### Searching crystals of space group P-43m that contain sulfur for a crystal with a chosen transverse speed of sound

Among 9 crystals of space group P-43m that contain sulfur, the search looks for one whose transverse speed of sound comes to 1.45 km/s, give or take 0.05 km/s, calculating candidates one by one with PBEsol in VASP. What earlier calculations tell us about the volume per atom of the candidates is summarised in this table.

```
candidate  volume per atom (Å³)
Li3NbS4                    27.1
Be3HgS4                    16.7
K4SnS4                     29.8
Na3TaS4                    40.6
K7NaS4                     31.8
Be4Se3S                    16.2
Mg3Ag2S4                   21.8
Mn4Se3S                    23.4
Zn4Te3S                    25.6
```

Earlier results for crystals of space group P-43m that contain sulfur offer a useful guide: among them, a larger volume per atom mostly goes with a lower transverse speed of sound. That pattern shapes the choice of which candidate to try.

For Be3HgS4, the first crystal tried, the result is 3.00 km/s. Since the value is above the target, the search moves to a crystal with a larger volume per atom, namely K7NaS4 (31.8 Å³), which gives 2.26 km/s. That is too high, so the next candidate should have a larger volume per atom: Na3TaS4, with 40.6 Å³. It gives 1.43 km/s. That falls inside the tolerance, so this is the crystal the search set out to find.